Question: which pressure gives Mo3Se4 (R-3) a shortest interatomic distance of 2.518 Å, within 0.001 Å? It is answered by runs with PBEsol in the unnamed code. Runs can be done only at -2, -1, 0, 0.3, 0.7, 1.5, 3, 5, 7.5 and 10 GPa.

A first calculation at 0 GPa yields 2.523 Å. So far the result is too high, and pressure usually brings the atoms closer together. This points to 5 GPa as the next setting. It gives 2.493 Å. Drawing a straight line through the last two results puts the target at about 0.83 GPa, so 0.7 GPa is run next and gives 2.518 Å. That result is close enough to the target of 2.518 Å, and the search stops after three runs.

All runs described above are listed below in the order in which they were made.

| pressure (GPa) | shortest distance (Å) |
|---|---|
| 0 | 2.523 |
| 5 | 2.493 |
| 0.7 | 2.518 |